Task: find the strain along [100] under uniaxial stress that brings the uniaxial stress of AgIrWMo (Pmm2) to -5.4 GPa (tolerance 0.5 GPa). Method: PET-OMat-S, program: UPET. Only the following settings are available for calculation: -1.6, -0.8, +0.8 and +1.6 %.

Starting at +1.6 % gives 5.0 GPa. The current result is too high. It is known that more stretching needs more tensile stress. The search therefore moves to -0.8 %, which yields -2.7 GPa. A line through the last two points meets the target at about -1.64 %. The run at -1.6 %, the nearest setting, yields -5.6 GPa. With -5.6 GPa at -1.6 %, the condition is fulfilled after three runs.